Candidates are calculated one after another until one has a formation energy of -1.286 eV/atom, within 0.100 eV/atom. The pool holds 13 crystals of four elements. The method is PBEsol in Quantum ESPRESSO 7.5.

Each candidate has a volume per atom from earlier calculations. These values are collected in the table.

```
candidate   structure  volume per atom (Å³)
YAl2Cu3O6        C2/m                  11.4
LiLaNb2O7       I-4m2                  13.3
YSc3Pt4Sb4      P-43m                  21.5
SrTaSbO6        F-43m                  13.6
Ti2NbCN2         P3m1                   9.9
SrLaInO4         I4mm                  15.0
Sr2CaAsBr3     P4/mmm                  32.1
GaIn3AsN3        Amm2                  17.0
ZrNbMoN3       P2_1/m                  10.6
In4As2PN        P-42m                  23.8
BPS2O2             C2                  14.9
Mg2ZnCdSe4       P4mm                  20.4
TiSi2GeO8        Imm2                   8.8
```

Earlier results for crystals of four elements show a trend. Those with a larger volume per atom mostly have a higher formation energy. This guides the choice of candidate.

For Mg2ZnCdSe4, the first candidate, the formation energy is -0.821 eV/atom. The value is too high. The search moves to a smaller volume per atom. For GaIn3AsN3, with 17.0 Å³, the result is -0.022 eV/atom. The result for GaIn3AsN3 moved away from the target. This runs against the rule of thumb. So the volume per atom is not all that counts. The search goes on. Since the result is too high, Ti2NbCN2 is taken next, with its smaller volume per atom of 9.9 Å³. It gives -1.457 eV/atom. The linear estimate from the last two results is a volume per atom of roughly 10.7 Å³. ZrNbMoN3, with 10.6 Å³, is the closest of those left, and its result is -1.271 eV/atom. This crystal is the one that was looked for.